For TiTa3Co8 (P3m1), the transverse strain is to be brought to 0.333 %, within 0.040 %, by choosing the strain along [0001] under uniaxial stress. Calculations with LDA in VASP 6.6.1 at different settings settle the question. Calculations are available only at -1.5, -0.75, +0.75 and +1.5 %, so the answer has to be chosen from among these settings.

The search opens with a run at +1.5 %, which gives -0.394 %. As the value we have is too low, we use the fact that a crystal that is stretched in one direction usually shrinks across it to decide where to go next. This points to +0.75 %, for which the calculation gives -0.201 %. On a straight line through the last two points, the target lies at about -1.33 %. The closest setting we can use is -1.5 %, and there the result is 0.418 %. Because the target is enclosed by the runs at -1.5 % and +0.75 %, we try -0.75 % between them and find 0.205 %. Although 0.333 % falls between the results for the neighbouring settings -1.5 % and -0.75 %, neither of them comes within the tolerance, so the search ends without a match. Of the two, -1.5 % comes closest with 0.418 %, and interpolating linearly between them puts the target near -1.20 %.